At which share of S replaced by Se does the volume per atom of SnPb3S4 (Cmmm) reach 27.46 Å³, within 0.20 Å³? We answer this with PBE calculations in GPAW 26.7.0. Calculations are available only at 0, 12.5, 50, 87.5 and 100 %.

We begin at 0 % and obtain 26.47 Å³. An end setting was tried first, and its result fell below the target. Settings on one side are left, so 50 % is run next, yielding 27.97 Å³.

The target lies between the results at 0 % and 50 %, so 12.5 % is tried next. It gives 26.94 Å³. Between the adjacent settings 12.5 % and 50 %, the result crosses the target of 27.46 Å³ without either falling within tolerance. 50 % is closest, with 27.97 Å³. Linear interpolation gives about 31 %.

Runs are summarized below in the sequence in which they were carried out.

| share replaced (%) | volume per atom (Å³) |
|---|---|
| 0 | 26.47 |
| 50 | 27.97 |
| 12.5 | 26.94 |